At which strain along [0001] under uniaxial stress does the Fermi velocity of CuSn (NiAs type) come to 11.671 ×10⁵ m/s, to within 0.009 ×10⁵ m/s? We answer this question with r2SCAN calculations in the unnamed code. Only the settings -0.5, 0, +0.5 and +1 % may be used for runs. Intermediate values are not accessible.

The calculation at 0 %, our starting point, gives 11.728 ×10⁵ m/s.

This value is too high. One run alone cannot show which way to go, so we next calculate at +0.5 %, with the result 11.667 ×10⁵ m/s. This lies within the tolerance of the target, and the search ends here after two runs.